At which share of S replaced by Br does the lattice parameter c of Li2NbAgS4 (P-42m) reach 5.8013 Å, within 0.0070 Å? Calculations with PBEsol in VASP 6.6.1 answer this. Calculations can be done for 0, 6.25, 12.5 and 25 % and for no other setting.

First run: at 25 %, the value is 5.6660 Å. The first run sat at the edge of the available settings. Its value came out too low. All remaining candidates lie on one side, and 6.25 % is next. It yields 5.7764 Å. A linear estimate from the last two runs points to about 2.0 %. We run at 0 %, the closest setting available. The result is 5.8061 Å. This is close enough to the target of 5.8013 Å. The search is complete.

Here are the runs described above, listed in the order made.

```
share replaced (%)   c (Å)
25                  5.6660
6.25                5.7764
0                   5.8061
```